A search of films that contain oxygen for a specified electron affinity

We sought, among 8 films that contain oxygen, a crystal with an electron affinity of 3.9 eV to within 0.1 eV. Candidates were calculated one after another with RPBE using VASP 6.6.1. These calculations were performed on structures relaxed earlier with PBEsol.

Values of the band gap from earlier calculations are collected for all candidates in the following table.

| candidate | crystal structure | film | band gap (eV) |
|---|---|---|---|
| ZrSiO4(100) | I-4m2 | 5.6 Å | 3.26 |
| Sr2HfTiO6(100) | I4/m | 11.2 Å | 3.08 |
| SnO2(001) | Pa-3 | 5.1 Å | 1.20 |
| TiO2(100) | P4_2/mnm | 11.5 Å | 2.09 |
| ZrO2(110) | I4_1/amd | 7.1 Å | 3.31 |
| MgO(10-10) | P6_3/mmc | 15.1 Å | 3.15 |
| HfO2(100) | Pca2_1 | 10.4 Å | 4.23 |
| Al4SiO8(001) | C2/m | 7.4 Å | 2.53 |

The choice of candidates was guided by earlier results for films that contain oxygen, in which a larger band gap mostly goes with a smaller electron affinity.

We began with SnO2(001), for which the electron affinity is 5.9 eV. As the result exceeds the target, we turned to a crystal with a larger band gap, namely Al4SiO8(001) (2.53 eV), which yields 3.9 eV. This agrees with the target of 3.9 eV within the tolerance, so this crystal is the one sought, identified after two runs.